# Search over pressure for a wanted minimum direct gap of Ba2ZrSnO6 (Fm-3m)

At which pressure would the minimum direct gap of Ba2ZrSnO6 (Fm-3m) come to 5.621 eV, within 0.010 eV? This was determined by mTASK calculations in VASP 6.6.1. Structural relaxation had been done earlier with r2SCAN, and those structures were used as input. Calculations could be carried out only at 0, 1.5, 3 and 4.5 GPa.

The search began at 1.5 GPa, which gave 5.676 eV.

The value was above the target. Since one run gave no direction, a second run followed at 3 GPa, giving 5.796 eV.

The last step had gone the wrong way, so the next run was made at 0 GPa, on the other side. It gave 5.617 eV.

This value was accepted as within the tolerance, which ended the search.

The runs are tabulated below in the order in which they were performed.

```
pressure (GPa),minimum direct gap (eV)
1.5,5.676
3,5.796
0,5.617
```